## Finding the shear strain between [110] and [001] at which NiSi2 (fluorite) has the required minimum optical phonon frequency

For NiSi2 (fluorite), the shear strain between [110] and [001] that gives a minimum optical phonon frequency of 310.1 cm⁻¹, within 1.0 cm⁻¹, is sought here with PBEsol in the unnamed plane-wave code. Calculations can be carried out only at the following settings: 0, +2.25, +4.5 and +6.75 %.

The search starts at +4.5 %, which gives 290.4 cm⁻¹.

To find the direction, a second run is made at 0 %, because the first value is too low. The result is 310.3 cm⁻¹.

The search is complete, since this value is within the tolerance.

By interpolation, the setting for exactly 310.1 cm⁻¹ is about +0.05 %.